Among 11 films with (0001) faces, we look for one that reaches a surface energy of 1.468 J/m², within 0.100 J/m², calculating each candidate with LDA in SIESTA 5.4.2. The following table collects the mean nearest-neighbour distance of the candidates, as earlier calculations give it.

```
candidate     crystal structure    film  mean nearest-neighbour distance (Å)
Cu(0001)                    hcp  12.5 Å                               2.4783
Sb(0001)                   R-3m   3.7 Å                               2.9334
Rh(0001)                    hcp  15.2 Å                               2.6306
CoNi2(0001)           CdI2 type  12.0 Å                               2.3919
Na3P(0001)             P6_3/mmc   8.8 Å                               2.8355
In3Ni2(0001)              P-3m1  15.8 Å                               2.5955
Na3Bi(0001)            P6_3/mmc   4.8 Å                               3.0322
Si3N4(0001)              P6_3/m   7.3 Å                               1.6750
Ag3Au2(0001)               R-3m  11.8 Å                               2.8473
Cd(0001)                    hcp  10.6 Å                               2.9545
Li5In4(0001)              P-3m1   8.8 Å                               2.8221
```

To choose among the candidates, the search uses what earlier results show for films with (0001) faces, namely that a larger mean nearest-neighbour distance mostly comes with a lower surface energy.

The first candidate, Cd(0001), gives 0.597 J/m².

This is too low, so the next candidate has a smaller mean nearest-neighbour distance: In3Ni2(0001), with 2.5955 Å. It gives 1.459 J/m².

This crystal is therefore the one the search looks for.